Goal: find the thickness of a film with (010) faces at which the density of states near the Fermi level of WP2 (Cmc2_1) equals 0.278 states/eV per atom to within 0.010 states/eV per atom. Method: PBE calculations in CP2K. Before these calculations, the structures had been relaxed with PBEsol, which is a different method. Only the following settings can be used in a run: 5.6, 11.1, 16.7 and 22.3 Å.

The first run, at 5.6 Å, gives 0.760 states/eV per atom. The result of the first run, made at the edge of the range of settings, was above the target. This leaves settings on one side only. Of these, 11.1 Å is run next, with the result 0.372 states/eV per atom. That was a step in the right direction, though not far enough. At 16.7 Å, further on, the result is 0.316 states/eV per atom. The target is not yet reached, but the direction is correct. The next setting is 22.3 Å, which gives 0.283 states/eV per atom. The result meets the target of 0.278 states/eV per atom within the tolerance. The search stops here.